Which of these 13 films with (010) faces that contain oxygen has an electron affinity of 6.513 eV, within 0.200 eV? Each candidate is calculated in turn, with PBEsol in GPAW 26.7.0. The crystal structures were relaxed beforehand with a different method, PBE.

From earlier calculations, the band gap is known for every candidate. It is listed below.

```
candidate,crystal structure,film,band gap (eV)
ZrHfO4(010),Pmmn,3.6 Å,3.637
ZrO2(010),–,"8 Å, Zr at the surface",2.233
Zr2HfO6(010),–,"8 Å, Hf at the surface",2.146
NaNO2(010),Imm2,13.7 Å,1.910
Zr2WO6(010),–,"8 Å, W at the surface",1.326
GeSnO4(010),P2_1/c,9.9 Å,0.951
GeO2(010),Pbcn,8.1 Å,1.248
LiNO2(010),Imm2,12.9 Å,1.852
TiSnO4(010),Cmmm,10.1 Å,1.318
SiGeO4(010),P2_1/c,6.6 Å,2.706
HfTiO4(010),P2_1/m,7.3 Å,3.427
Au2O3(010),Fdd2,13.0 Å,0.198
Zr2SnO6(010),–,"8 Å, Sn at the surface",1.591
```

In films with (010) faces that contain oxygen, the electron affinity is mostly smaller where the band gap is larger. Earlier results show this, and we use it to choose.

1. First candidate: HfTiO4(010), giving 3.981 eV.
2. The last result is too low. So a crystal with a smaller band gap is next: NaNO2(010), with 1.910 eV. It gives 4.337 eV.
3. The value falls short. The choice moves to a smaller band gap: GeSnO4(010), at 0.951 eV. It gives 6.645 eV.

The tolerance is met, so this is the crystal we wanted.